Candidates for a target density of states at the Fermi level among crystals that contain selenium

This memo records a search among 14 crystals that contain selenium for a density of states at the Fermi level of 0.46 states/eV per atom within 0.01 states/eV per atom, calculating one candidate at a time with rVV10 in the unnamed code. Volume per atom for each candidate, from earlier calculations:

```
candidate  structure  volume per atom (Å³)
ReMoSe4        P-6m2                  21.3
TiSeS           P3m1                  21.1
V3Se2S4        P-3m1                  18.8
VGe2SbSe5       P3m1                  24.1
ReSnSeS3        P3m1                  22.1
Cd4Se3S       P4/mmm                  23.3
Cd4TeSeS2       P4mm                  25.4
Re2SeS3         P3m1                  18.9
Mo3Se2S4       P-3m1                  19.3
TiSnSe4         P2/m                  25.1
WSnSeS3         P3m1                  22.1
GeSe2      CdI2 type                  23.5
Ti3Se2S4       P-3m1                  20.6
TiGeSe4         P2/m                  23.5
```

Earlier results for crystals that contain selenium show that a larger volume per atom mostly goes with a lower density of states at the Fermi level. This guides the choice among crystals that contain selenium. The search starts with VGe2SbSe5, which gives 0.34 states/eV per atom. The result is below the target, so the next candidate has a smaller volume per atom: ReSnSeS3, at 22.1 Å³. It gives 0.40 states/eV per atom. Joining the last two results by a straight line gives a volume per atom of roughly 20.1 Å³ for the target. The closest candidate left is Ti3Se2S4, with 20.6 Å³. It gives 0.18 states/eV per atom. The value for Ti3Se2S4 is further from the target than before, which the rule of thumb does not predict. Other factors besides the volume per atom apply, and the search proceeds. Since the value falls short of the target, V3Se2S4 is chosen next for its smaller volume per atom of 18.8 Å³. Result: 0.49 states/eV per atom. From a straight line through the two latest results, the target corresponds to a volume per atom of about 19.0 Å³. The next candidate is Re2SeS3, at 18.9 Å³, with a result of 0.85 states/eV per atom. The result for Re2SeS3 moved away from the target, contrary to the rule of thumb. The volume per atom is therefore not the only factor. The search continues. Since the value exceeds the target, Mo3Se2S4 is chosen next for its larger volume per atom of 19.3 Å³. Result: 0.46 states/eV per atom. This crystal satisfies the requirement, so no further candidates are checked. Total: six runs.